# Finding the biaxial strain in the (11-20) plane that gives ZnS (P6_3mc) a set mean nearest-neighbour distance

We calculate the mean nearest-neighbour distance of ZnS (P6_3mc) with PET-MAD-S 1.6 in UPET at several values of the biaxial strain in the (11-20) plane until it equals 2.3360 Å within 0.0007 Å. Only the settings -0.5, 0, +0.5 and +1 % are available for runs.

The first run, at 0 %, gives 2.3340 Å. So far the value is too low, and stretching a crystal usually moves its atoms apart. This points to +1 %, giving 2.3403 Å. A straight line through the last two runs reaches the target near +0.32 %. The nearest available setting, +0.5 %, gives 2.3373 Å. Between neighbouring settings 0 % and +0.5 % the result passes 2.3360 Å without coming within the tolerance. Best: +0.5 %, 2.3373 Å. Interpolated estimate: about +0.30 %.